Looking for the pressure that puts the transverse speed of sound of AlP (zinc blende) at 4.377 km/s to within 0.007 km/s, using PBEsol calculations in Quantum ESPRESSO. The available settings are limited to 0, 1.5, 3 and 4.5 GPa, and the answer must be sought among these.

Run 1 at 3 GPa gives 4.336 km/s. Too low so far. To see which direction helps, a second run at 0 GPa: 4.421 km/s. A straight line through the last two runs hits the target at about 1.6 GPa. The nearest available setting is 1.5 GPa, which gives 4.380 km/s. That is within the tolerance, so the search stops here after three runs.